For K2PtCl6 (Fm-3m), the mean nearest-neighbour distance should come to 2.5746 Å, within 0.0010 Å. Calculations with r2SCAN in VASP 6.6.1 determine the biaxial strain in the (001) plane needed. Calculations are available only at the following settings: -2.25, -1.5, -0.75 and 0 %.

A first calculation at 0 % yields 2.5806 Å. The value so far is too high. Since stretching a crystal usually moves its atoms apart, the next run moves to −0.75 %, which gives 2.5742 Å. That falls within the tolerance, which ends the search. It took two runs in total. The runs, interpolated, give about −0.703 % as the setting for exactly 2.5746 Å.